Using LDA in GPAW 26.7.0, we looked for the pressure at which the band gap of CaMg2Bi2 (P-3m1) comes to 0.583 eV, allowing a deviation of 0.005 eV. Calculations are available only at 0, 1, 2 and 4 GPa, so the answer is limited to these settings.

A first calculation at 0 GPa yields 0.609 eV. With the first run at an extreme setting giving too high a value, there was only one way to go, and 1 GPa was run next, giving 0.584 eV. This is within the tolerance, which ends the search after two runs.